Calculations with PBE+D3(BJ) in SIESTA 5.4.2 were used to find the pressure that brought the volume per atom of RbPbI2Br (Pmmm) to 38.9 Å³, within 0.4 Å³. Only the settings 0, 2, 4 and 8 GPa were available for runs.

Run 1 was made at 0 GPa and gave 42.2 Å³. Result too high. Because pressure lowers the volume per atom, the search moved to 2 GPa, which returned 38.9 Å³. The result lay within the tolerance, so the search stopped there.